Tuning the mean nearest-neighbour distance of AlGa6Sb7 (Imm2) by biaxial strain in the (001) plane

The aim is to find the biaxial strain in the (001) plane that brings the mean nearest-neighbour distance of AlGa6Sb7 (Imm2) to 2.643 Å within 0.001 Å, using PBEsol calculations performed in VASP 6.6.1. The available runs are restricted to the settings -0.5, 0, +0.5 and +1 %.

The search starts at 0 %, where the result is 2.648 Å. The last value was too high. Because stretching a crystal usually moves its atoms apart, the search continued at -0.5 %, where the value is 2.643 Å. This meets the target within the tolerance, and the search is concluded.